We seek the biaxial strain in its plane for which the calculated film height of BiSbTe3 (single layer) equals 7.350 Å within 0.009 Å. All runs use PBEsol+D3 in GPAW 26.7.0. Runs can be carried out at 0, +0.8, +1.6 and +2.4 %, and at no other setting.

Starting at 0 %, the calculation gives 7.410 Å. An extreme setting was used first, and the value it produced is above the target. Because no setting lies further out, the search proceeds inward to +1.6 %, which gives 7.290 Å. The last two results, joined by a straight line, meet the target at about +0.80 %. At +0.8 %, the available setting closest to this, the result is 7.350 Å. This meets the target of 7.350 Å within the tolerance. The search is complete.